### Finding the biaxial strain in the (110) plane that gives ZrHf3O8 (P-4m2) the wanted minimum direct gap

We need the biaxial strain in the (110) plane that brings the minimum direct gap of ZrHf3O8 (P-4m2) to 4.29 eV, within 0.01 eV. Runs are made with WC in Quantum ESPRESSO. The input structures had already been relaxed using PBEsol. We can run at -3, -2, -1 and 0 % and at no other setting.

We begin at 0 % and get 4.40 eV. Run one was made at an extreme setting and came out too high. That leaves settings on one side only. -1 % is next, with a result of 4.37 eV. By a straight line through the last two results, the target lies at about -3.7 %. Closest setting: -3 %. It gives 4.15 eV. The last two points, joined by a straight line, hit the target near -1.7 %. Next run: -2 %. Result: 4.29 eV. The target was 4.29 eV. This result is within the tolerance, so the search stops.